The aim is to find the share of Se replaced by Te at which the lattice parameter b of Sn4Se3S5 (single layer) equals 13.128 Å to within 0.020 Å. I use PET-OMat-S calculations carried out with UPET 0.3.1. Calculations were feasible at 0, 33.3, 66.7 and 100 % and at no other setting.

My first run, at 0 %, gives 13.013 Å. My first result, obtained at one limit of the settings, was below the target. With only one direction left to explore, I ran 66.7 % next and obtained 13.266 Å. From a linear estimate based on the last two runs, I expect the target near 30 %. I run the closest available setting, 33.3 %, and obtain 13.140 Å. This matches the target of 13.128 Å within the tolerance, so I stopped the search after three runs.

For completeness, I list every run in the sequence in which it was carried out.

<table>
<tr><th>share replaced (%)</th><th>b (Å)</th></tr>
<tr><td>0</td><td>13.013</td></tr>
<tr><td>66.7</td><td>13.266</td></tr>
<tr><td>33.3</td><td>13.140</td></tr>
</table>